**Finding the biaxial strain in the (0001) plane that gives PtSnS4 (P3m1) the wanted volume per atom**

The question addressed here is at which biaxial strain in the (0001) plane the volume per atom of PtSnS4 (P3m1) reaches 19.709 Å³, within 0.020 Å³, and calculations with GPAW at the LDA level are used to answer it. Calculations are available only at -0.8, 0, +0.8 and +1.6 %, so the answer has to be drawn from these settings.

Starting at 0 %, one obtains 19.810 Å³. The result so far was too high, and since stretching a crystal usually gives it more volume, the next run used -0.8 %, which gave 19.703 Å³. As this result falls within the tolerance around the target of 19.709 Å³, the search stopped at this point. Interpolated between the runs, the setting for a value of precisely 19.709 Å³ is about -0.755 %.